We have 11 crystals of four elements and want one with an effective hole mass of 1.14 mₑ, give or take 0.05 mₑ. The effective hole mass is calculated with revTPSS, using VASP 6.6.1, for one crystal at a time. The crystal structures were relaxed beforehand with a different method, LDA.

The table below lists the band gap of each candidate, taken from earlier calculations.

| candidate | structure | band gap (eV) |
|---|---|---|
| ZnCdHgTe3 | Imm2 | 0.59 |
| ZrTiGe2O6 | P4mm | 1.36 |
| BaZr2PbO6 | Pm | 3.42 |
| HfTiPb2O6 | P4/mmm | 1.67 |
| ZrTiGe2O6 | I4mm | 1.44 |
| CaPt3PbO8 | R3m | 0.51 |
| ZrTiSn2O6 | P4mm | 0.93 |
| ZrTiPb2O6 | P4/mmm | 1.68 |
| Mg2SiGeN4 | P2_1 | 3.63 |
| Al2Ga2InP5 | Imm2 | 1.42 |
| ZnCdHgSe3 | Imm2 | 0.38 |

Earlier results for crystals of four elements suggest a trend: a larger band gap usually comes with a larger effective hole mass. The choice of candidates follows this trend. We begin with ZrTiSn2O6, which gives 0.43 mₑ. We fell short, so next comes BaZr2PbO6, whose band gap of 3.42 eV is larger. Its result is 0.66 mₑ. To bring the result up, we pick a crystal with a larger band gap, namely Mg2SiGeN4 at 3.63 eV. The calculation gives 1.59 mₑ. After three runs, the search ends without a match. The results so far, together with the rule that guided the search, place the wanted crystal at a band gap between 3.42 eV and 3.63 eV, but none of the untried candidates falls in that range. The closest result was that of Mg2SiGeN4, at 1.59 mₑ.